# Screening of crystals that contain tin for a target mean nearest-neighbour distance

Among 10 crystals that contain tin, one with a mean nearest-neighbour distance of 1.8856 Å, within 0.0300 Å, was sought. The mean nearest-neighbour distance was calculated for one candidate at a time with the unnamed code at the PBEsol level.

The table below gives the previously known mean atomic mass of each candidate.

```
candidate,mean atomic mass (u)
Ga2HgSn (Cm),114.69
Ba4Zr3SnO12 (P4/mmm),56.68
Si2GeSn (Fmm2),61.88
AgAuSn6Bi2 (C2),143.51
Ba2SnPbO6 (P4/mmm),69.66
Mg2SiSnN4 (Pc),31.43
SiGe2Sn5 (R3m),95.86
BaSnO3 (cubic perovskite),60.81
GeSnPb3C3 (P3m1),106.12
HfSn2 (P6_222),138.64
```

The selection is guided by earlier results for crystals that contain tin, in which a higher mean atomic mass mostly went with a larger mean nearest-neighbour distance.

The search was started with Ba4Zr3SnO12. Its mean nearest-neighbour distance was found to be 2.2473 Å. A result above the target was obtained, so Mg2SiSnN4 was selected, having a lower mean atomic mass of 31.43 u. The calculation gave 1.9049 Å. This crystal is therefore the one that was sought, and the search is ended.